**Choosing among chlorine-doped crystals by substitution energy**

Among 11 chlorine-doped crystals, which one has a substitution energy of 0.9 eV, to within 0.2 eV? Each candidate is calculated in turn with r2SCAN, using the unnamed plane-wave code. Earlier calculations have already provided the distance to the site's neighbours for all the candidates, which are listed here.

| candidate | crystal structure | defect | mean distance to neighbours (Å) |
|---|---|---|---|
| YScSiO5 | C2 | Cl-doped, cell of 32 atoms | 2.134 |
| GeSnSb2Te5 | Cm | Cl-doped, cell of 36 atoms | 3.154 |
| Li3AsO4 | Pmn2_1 | Cl-doped, cell of 32 atoms | 2.321 |
| RuO2 | Pa-3 | Cl-doped, cell of 24 atoms | 2.167 |
| Zn3Cd3TeSe5 | P3m1 | Cl-doped, cell of 36 atoms | 2.858 |
| SrGa2Te2Se2 | Cccm | Cl-doped, cell of 28 atoms | 2.893 |
| PbSe | rock salt | Cl-doped, cell of 32 atoms | 3.185 |
| Na4SeSO8 | F222 | Cl-doped, cell of 28 atoms | 2.673 |
| ZnCd5Se2S4 | Cm | Cl-doped, cell of 24 atoms | 2.755 |
| Mg2ZnCd2S5 | Imm2 | Cl-doped, cell of 30 atoms | 2.683 |
| MgSb2O6 | P4_2/mnm | Cl-doped, cell of 36 atoms | 2.378 |

Among chlorine-doped crystals, a larger distance to the site's neighbours has mostly gone with a lower substitution energy in earlier results. This helps us decide which candidate to try.

First, Cl-doped MgSb2O6 is calculated, giving a substitution energy of 4.5 eV.

This is too high, so the next candidate should have a larger distance to the site's neighbours: Cl-doped SrGa2Te2Se2, with 2.893 Å. It gives 0.2 eV.

A straight line through the last two results puts the target at a distance to the site's neighbours of about 2.809 Å. Of the remaining candidates, Cl-doped Zn3Cd3TeSe5 comes nearest (2.858 Å), and it gives 1.0 eV.

That is within the tolerance, so the search ends here after three runs.